The band gap of crystals that contain hafnium and the selection of a candidate

The question was which of 12 crystals that contain hafnium had a band gap of 3.8 eV, within 0.1 eV. The band gap was calculated with HSE06 in VASP, one candidate at a time. For each candidate, the mean nearest-neighbour distance was available from previous calculations, as the table shows.

| candidate | structure | mean nearest-neighbour distance (Å) |
|---|---|---|
| MgHfN2 | I4_1/amd | 2.184 |
| HfZn2SnO6 | R3 | 2.033 |
| HfTiO4 | I-4m2 | 1.974 |
| Li2HfF6 | P-31m | 2.006 |
| SrHfN2 | R-3m | 2.340 |
| Zr2HfTiS6O2 | C2 | 2.193 |
| HfSe2 | Pca2_1 | 2.633 |
| Zr2HfSiC4 | P3m1 | 2.069 |
| HfTiSe4 | Pc | 2.554 |
| HfIrSb | half-Heusler | 2.715 |
| Zr2HfTiS8 | C222 | 2.456 |
| Ba2HfTiO6 | Fm-3m | 2.170 |

Previous results had indicated that, among crystals that contain hafnium, a larger mean nearest-neighbour distance usually meant a smaller band gap, and candidates were chosen with this in view.

For HfTiSe4, the first candidate, the band gap was 0.9 eV. This was too low, so a crystal with a smaller mean nearest-neighbour distance was taken next: Zr2HfTiS6O2, whose mean nearest-neighbour distance was 2.193 Å. It gave 1.6 eV. Since the result was too low, the search moved to HfTiO4, a crystal with a smaller mean nearest-neighbour distance of 1.974 Å. Its value was 3.8 eV. This crystal matched the target, and the search was complete after three runs.